The question is at which share of P replaced by As the extinction coefficient at 589 nm of MgP4 (P2_1/c) comes to 0.46, within 0.03. It was answered by calculations with SCAN+rVV10 using VASP 6.6.1. Relaxation of the crystal structures had been carried out with HSE06 before these calculations. Calculations can be performed only at the following settings: 0, 12.5, 50, 75 and 100 %.

The calculation at 100 %, the first of the series, gave 0.78.

Since the first run, at the outermost setting, gave too high a value, only one direction was left open. Accordingly, 75 % was examined next, and 0.57 was obtained.

According to a straight line through the two latest results, the target lies at about 62 %. At 50 %, the nearest possible setting, 0.46 was obtained.

As this falls within the tolerance, no further settings were examined.